Calculations with PBEsol in VASP were run one candidate at a time to find which of 15 films that contain tin gives an electron affinity of 4.930 eV within 0.090 eV. The table below records the mean nearest-neighbour distance of each candidate, as obtained in earlier calculations.

```
candidate,crystal structure,film,mean nearest-neighbour distance (Å)
MgSnO2(010),P2_1/m,5.3 Å,2.0135
HfSnS4(110),–,"8 Å, S at the surface",2.4386
Ca2ZrSnS6(010),P2_1/c,7.0 Å,2.4692
Ge3Sn2O10(001),–,"7 Å, Sn at the surface",1.9081
TiSnO4(010),Cmmm,13.3 Å,1.9611
CdSnAsP(11-20),R3m,8.5 Å,2.5059
SnPbTe2(11-20),R-3m,4.5 Å,2.9585
Mg2Sn(111),antifluorite,15.6 Å,2.8775
Ge4SnTe4S(11-20),R3m,8.4 Å,2.6934
Cs2SnI4Br2(110),Imm2,19.8 Å,3.0049
SnS2(001),Fd-3m,7.8 Å,2.5122
SnTe(001),rock salt,6.3 Å,2.8960
Mg2SiSnN4(100),I-4,11.8 Å,1.8688
ZnSnO3(001),C2/m,22.6 Å,1.9725
KSn2AsBr2(11-20),P-6m2,8.3 Å,2.9174
```

The candidates were ordered using a trend found in earlier results for films that contain tin: those with a larger mean nearest-neighbour distance mostly had a smaller electron affinity.

The initial candidate, HfSnS4(110), yielded an electron affinity of 5.285 eV. To bring the value down, a larger mean nearest-neighbour distance was needed. SnS2(001), at 2.5122 Å, was calculated and returned 4.964 eV. The requirement was met, and no further crystals were examined.